Selecting from crystals of four elements a crystal of given elastic constant C11

We seek, among 12 crystals of four elements, a crystal with an elastic constant C11 of 154.80 GPa to within 10.00 GPa. Each candidate is calculated in turn with MACE-MPA-0, using MACE 0.3.16. Previous calculations have already established the mean nearest-neighbour distance of the candidates, and these values are listed here.

<table>
<tr><th>candidate</th><th>structure</th><th>mean nearest-neighbour distance (Å)</th></tr>
<tr><td>Mg2Zn2SeS3</td><td>P3m1</td><td>2.41</td></tr>
<tr><td>MgZr2P3Cl</td><td>P4/mmm</td><td>2.59</td></tr>
<tr><td>Mg2SnPBr3</td><td>P4/mmm</td><td>2.83</td></tr>
<tr><td>HfNbCN</td><td>P4/mmm</td><td>2.26</td></tr>
<tr><td>InBiSbAs</td><td>R3m</td><td>2.98</td></tr>
<tr><td>HfNbMo2N4</td><td>P4/mmm</td><td>2.15</td></tr>
<tr><td>HfCdAs2O8</td><td>I-4m2</td><td>1.81</td></tr>
<tr><td>Sr2ZrSnO6</td><td>P4/m</td><td>2.20</td></tr>
<tr><td>ZrTaSiC</td><td>R3m</td><td>2.36</td></tr>
<tr><td>Mg3ZnGe2O8</td><td>R-3m</td><td>1.89</td></tr>
<tr><td>CaPt6PbO8</td><td>Pm-3</td><td>2.14</td></tr>
<tr><td>LaSc2S4Br</td><td>P4/mmm</td><td>2.60</td></tr>
</table>

Earlier results for crystals of four elements show that those with a larger mean nearest-neighbour distance mostly have a lower elastic constant C11. This guides the choice among the candidates. A first calculation, for MgZr2P3Cl, gives 177.30 GPa. Being too high, this points towards a larger mean nearest-neighbour distance. The candidate Mg2SnPBr3, with a mean nearest-neighbour distance of 2.83 Å, gives 82.47 GPa. Taking the last two results as lying on a straight line, one expects the target near a mean nearest-neighbour distance of 2.65 Å. We therefore calculate LaSc2S4Br, whose mean nearest-neighbour distance of 2.60 Å is the closest left, and obtain 87.00 GPa. Taken together, the results so far and the rule that guided the search place the wanted crystal at a mean nearest-neighbour distance between 2.59 Å and 2.60 Å. None of the candidates not yet computed falls within that interval, so the search ends here without a match. The closest result was that of MgZr2P3Cl, at 177.30 GPa.